# Finding the pressure at which Ga2SeS (P-6m2) reaches a set minimum direct gap

For Ga2SeS (P-6m2), the minimum direct gap depends on the pressure. Runs with PBE+D3(BJ) in VASP find the pressure that gives 1.17 eV, within 0.01 eV. Runs are possible only at 0, 1, 2 and 3 GPa.

Run 1 is at 2 GPa. It gives 1.15 eV. The value is too low. One run does not show the direction. A second run at 0 GPa gives 1.09 eV.

A linear estimate from the last two runs gives about 2.7 GPa. The run is made at 3 GPa, the nearest setting. Result: 1.20 eV. Between 2 GPa and 3 GPa there is no further setting. The target 1.17 eV lies between their results. Neither is within the tolerance. We report 2 GPa as the closest, with 1.15 eV. A straight line through the two results gives about 2.4 GPa.